**Searching crystals that contain zinc for a crystal with a target minimum direct gap**

Among 14 crystals that contain zinc, I searched for one whose minimum direct gap is 0.8 eV to within 0.1 eV. Each candidate was calculated separately with PBE in FLEUR. The geometries come from a prior relaxation with LDA. The candidates and their known mean atomic mass are as follows.

| candidate | structure | mean atomic mass (u) |
|---|---|---|
| MgZn3O4 | P3m1 | 36 |
| Ca5ZnO6 | P-3m1 | 30 |
| ZnTe | wurtzite | 96 |
| ZnCdTe2 | P-4m2 | 108 |
| MgZnO2 | P4/mmm | 30 |
| MgZnGe2O6 | R3 | 33 |
| Zn5CdS6 | P3m1 | 53 |
| ZnCd3S4 | P-43m | 66 |
| ZnS | zinc blende | 49 |
| ZnCdHgTe3 | Imm2 | 127 |
| ZnCdTeSe | Pmm2 | 96 |
| ZnO | rock salt | 41 |
| MgZnF4 | Cmmm | 28 |
| ZnO | zinc blende | 41 |

Earlier results for crystals that contain zinc link the two properties: a higher mean atomic mass mostly means a smaller minimum direct gap. I pick the candidate accordingly.

1. Starting candidate: MgZnGe2O6, result 3.4 eV.
2. To bring the value down, I picked ZnCdTeSe, with a higher mean atomic mass (96 u), and got 0.7 eV.

With this result inside the tolerance, I have found the crystal, after two runs.